**Which of the crystals that contain nitrogen has the wanted band gap?**

The task is to find which of 13 crystals that contain nitrogen has a band gap of 4.2 eV, within 0.1 eV. The band gap is calculated one candidate at a time with PBEsol in the unnamed plane-wave code.

The table below lists the shortest interatomic distance for each candidate, as known from earlier calculations.

```
candidate	structure	shortest distance (Å)
GaN	rock salt	2.110
TaN	P6/mmm	2.090
Si3N4	P6_3/m	1.733
LaMoN3	R3c	1.862
Zr3N4	R-3m	2.043
GaN	NiAs type	2.127
Nb2N	P-31m	2.145
Mn3GaN	Pm-3m	1.861
RbVN2	I-42d	1.788
BN	rock salt	1.742
AlN	zinc blende	1.895
CsNbN2	Fd-3m	1.918
LaN	CsCl type	2.706
```

Earlier results for crystals that contain nitrogen show that those with a larger shortest interatomic distance mostly have a smaller band gap. That gives a sensible way to choose which candidate to try. For the first run I took LaN, and the result is 0.0 eV. The result is below the target. I therefore moved to a crystal with a smaller shortest interatomic distance, namely Mn3GaN (1.861 Å), which gives 0.0 eV. Too low, so the next choice is a crystal whose shortest interatomic distance is smaller. That is BN, at 1.742 Å, and it comes out at 1.3 eV. Since the value falls short, the next candidate is Si3N4, whose shortest interatomic distance of 1.733 Å is smaller. The result is 4.2 eV. That is close enough to 4.2 eV, so the search stops with this crystal.